Using PBE in the unnamed plane-wave code, we determine at which biaxial strain in the (0001) plane the density of Si5Sn (P3m1) comes to 3.199 g/cm³, within 0.005 g/cm³. The data set covers the settings -1, -0.5, 0, +0.5 and +1 % and no others.

The search starts at 0 %, and the value there is 3.151 g/cm³.

The value so far is too low. Since stretching a crystal usually lowers its density, the next setting to try is −1 %, which gives 3.200 g/cm³.

This meets the target within the tolerance, and the search stops after two runs.